This search goes through 9 crystals of space group R3m that contain selenium to find one with a minimum direct gap of 0.7 eV within 0.1 eV. Candidates are calculated one by one using r2SCAN+rVV10 in VASP. Before running these calculations, we relaxed all structures with PBE+D3(BJ).

Before starting, here is the mean atomic mass of every candidate, taken as known.

| candidate | mean atomic mass (u) |
|---|---|
| ZrSeS | 67.42 |
| ScSbTe2Se | 100.18 |
| InBi2SbSe6 | 112.84 |
| MoSeS | 68.99 |
| Al2SeS | 41.25 |
| Ga2SeS | 62.62 |
| InSb3Te3Se3 | 109.98 |
| WSeS | 98.29 |
| ScGaTeSe2 | 80.04 |

The choice is guided by what earlier results show for crystals of space group R3m that contain selenium: where the mean atomic mass is higher, the minimum direct gap is mostly smaller.

1. For MoSeS, the first crystal we try, the result is 1.8 eV.
2. Too high. We pick ScSbTe2Se, whose mean atomic mass is higher at 100.18 u, and obtain 0.8 eV.

Its value is close enough to 0.7 eV, which makes it the crystal we wanted. The search took two runs.